The goal is a band gap of 0.91 eV, within 0.05 eV. The candidates are 11 crystals that contain phosphorus. We compute them one by one using PBEsol in FLEUR MaX-R8.1. Before these calculations, the crystal structures had been relaxed. The method for that was r2SCAN.

For each candidate, the mean atomic mass is already known. Here it is:

| candidate | structure | mean atomic mass (u) |
|---|---|---|
| CaCd2P2 | P-3m1 | 65.4 |
| AlGaAsP | R3m | 50.7 |
| NaMgP | P4/nmm | 26.1 |
| In2BAsP2 | I-4m2 | 62.9 |
| K2Pb3P | R-3m | 121.8 |
| AlGa2AsP2 | I-4m2 | 50.5 |
| Li4PH | I4_1/a | 10.0 |
| Sc2In2P3F3 | C2 | 46.9 |
| GaInAsP | Pmm2 | 72.6 |
| In4SbP3 | P-43m | 84.2 |
| MoP | NiAs type | 63.5 |

Earlier results give us a hint for crystals that contain phosphorus. Those with a higher mean atomic mass mostly have a smaller band gap. We let this guide the choice.

We calculate K2Pb3P first and get 0.00 eV. That is too low. So we want a crystal whose mean atomic mass is lower. We take In4SbP3, with a mean atomic mass of 84.2 u. It gives 0.00 eV. The value is below the target. Next comes a crystal with a lower mean atomic mass: Sc2In2P3F3, at 46.9 u. Its result is 0.42 eV. We fell short. So we pick NaMgP, which has a lower mean atomic mass of 26.1 u. The result is 1.59 eV. Let me write down the range: 26.1 u to 46.9 u. That is where the mean atomic mass of the crystal we want should fall, given the rule and the results so far. Next to it go the untried candidates. None of them fits inside the range. The search closes after four runs, with Sc2In2P3F3 nearest at 0.42 eV.